The question is which of 14 crystals of space group C222 has a band gap of 3.564 eV, to within 0.200 eV. The band gap is calculated for one candidate at a time with VASP 6.6.1 at the HSEsol level. Structural relaxation had been carried out in advance with PBEsol. For each candidate, the mean atomic mass is available beforehand, as shown below.

\begin{tabular}{lr}
\hline
candidate & mean atomic mass (u) \\
\hline
TiSi2O6 & 22 \\
ZrSi2O6 & 27 \\
HfTi3O8 & 38 \\
WMo2Si6 & 60 \\
Ti2GeO6 & 29 \\
Hf2TiO6 & 56 \\
HfSi2O6 & 37 \\
Si2SnO6 & 30 \\
ZrHfSn2O8 & 53 \\
Zr2HfTiS8 & 55 \\
Zr2HfTiO8 & 45 \\
Sc2GeSnSb2S8 & 56 \\
ZrHfTiSnO8 & 47 \\
ZrHfTi2O8 & 41 \\
\hline
\end{tabular}

In earlier results for crystals of space group C222, the mean atomic masses and band gaps have mostly moved in opposite directions, a higher mean atomic mass usually meaning a smaller band gap. The selection follows this pattern.

We begin with Sc2GeSnSb2S8, which gives 0.424 eV.

As the result falls short of the target, the next candidate should have a lower mean atomic mass. HfTi3O8, with 38 u, yields 3.679 eV.

The target of 3.564 eV is matched to within the tolerance, and the search among the crystals stops here.